**A crystal with the wanted minimum optical phonon frequency among crystals of space group I-4m2**

Using UPET with PET-OMat-S, candidates among 9 crystals of space group I-4m2 are calculated one by one until one has a minimum optical phonon frequency of 125.33 cm⁻¹, within 5.00 cm⁻¹.

The table below gives the bulk modulus of the candidates as found in earlier calculations.

```
candidate    bulk modulus (GPa)
Al3PN2                      140
Ti4CS                       123
Al3Ga2SbAs4                  60
CdCo4O5                     117
CeFeCoGe2                   113
CoNiPt2                     186
TiCoNiSi2                   168
Li2NiCuO4                   121
Mg2HgTe2Se                   37
```

Earlier results for crystals of space group I-4m2 show that those with a higher bulk modulus mostly have a higher minimum optical phonon frequency. This guides the choice.

Beginning with CdCo4O5 gives 59.45 cm⁻¹.

The result is below target. Next comes CoNiPt2, whose bulk modulus is higher at 186 GPa, and it gives 128.42 cm⁻¹.

Close enough to 125.33 cm⁻¹, so this crystal is the answer. Stopped after two runs.